We want to find the biaxial strain in the (001) plane at which the mean nearest-neighbour distance of IrO2 (rutile) comes to 1.966 Å, to within 0.002 Å, using vdW-DF-C09 calculations in SIESTA. The available settings are -1.5, -0.75, 0, +0.75 and +1.5 %, and any answer must come from this list.

The search begins at 0 %, with a result of 1.956 Å.

Our current value was too low. Physics helps here: stretching a crystal usually moves its atoms apart. That fixes the side of the next setting, +1.5 %, and the run there gave 1.974 Å.

Drawing a straight line through the last two results puts the target at roughly +0.83 %. The next run was therefore at +0.75 %, the nearest available setting, and gives 1.965 Å.

This result is inside the tolerance, so the search is complete.